So here's the problem: of 16 crystals that contain tin, which one has a minimum direct gap of 0.63 eV, to within 0.05 eV? We'll compute the minimum direct gap one candidate at a time, with LDA in CP2K. One thing to keep in mind: the structures were relaxed beforehand with a different method, rev-vdW-DF2.

The table gives the mean atomic mass for each candidate, which we have already.

\begin{tabular}{lr}
\hline
candidate & mean atomic mass (u) \\
\hline
ZnGeSn2O4 (P4mm) & 55 \\
Sn2SeS (Pmn2\_1) & 87 \\
CdSnO2 (Aem2) & 66 \\
Sn2AsBr (Pmn2\_1) & 98 \\
CdSnO2 (P4mm) & 66 \\
Mg2CdSnO4 (P4mm) & 43 \\
GeSnSe2 (Pmc2\_1) & 87 \\
MgSnO2 (Aem2) & 44 \\
SnSe (Pnma) & 99 \\
MgSn2O3 (P4/nmm) & 52 \\
GeSnO2 (Aem2) & 56 \\
Sn3SeO6 (P-1) & 53 \\
MgZnSn2O4 (P4mm) & 49 \\
CdSn3O4 (C2/m) & 67 \\
ZnSnO2 (Pmm2) & 54 \\
ZnSn3O4 (P4mm) & 61 \\
\hline
\end{tabular}

The choice is guided by earlier results for crystals that contain tin, in which a higher mean atomic mass mostly came with a smaller minimum direct gap.

The first candidate is Sn2AsBr, which gives 0.69 eV. The value is above the target, so we move to SnSe, with its higher mean atomic mass of 99 u. It gives 0.60 eV. That meets the target of 0.63 eV within the tolerance, so this crystal is the answer. The search took two runs.